Which of 12 crystals that contain hafnium has a Debye temperature of 658.16 K, within 10.00 K? You calculate the Debye temperature for one candidate at a time with PET-MAD-S 1.6 in UPET 0.3.1. The table gives the mean atomic mass, already known, for every candidate.

| candidate | mean atomic mass (u) |
|---|---|
| Hf5C2N3 (R-3m) | 95.85 |
| Hf2V2CN3 (C2/m) | 64.11 |
| HfZnO3 (R3c) | 58.37 |
| Hf2TaNbN4 (P3m1) | 85.86 |
| HfTi2CN2 (I4/mmm) | 52.37 |
| HfAuGe (I4/mmm) | 149.36 |
| Hf2Ta3C5 (R-3m) | 95.99 |
| Hf3Ti2N5 (C2/m) | 70.12 |
| Ca3Zr2HfN6 (C2/m) | 47.10 |
| ZrHfGeN (R3m) | 89.09 |
| ZrHf5CN5 (Cm) | 88.81 |
| HfTiN2 (P4/nmm) | 63.59 |

Among crystals that contain hafnium, those with a higher mean atomic mass mostly have a lower Debye temperature in earlier results, and this guides our choice. First you compute Hf2V2CN3 and get 555.42 K. To raise the value, you take HfTi2CN2, with a lower mean atomic mass (52.37 u), and obtain 666.66 K. The value is close enough to 658.16 K, so this crystal is the answer.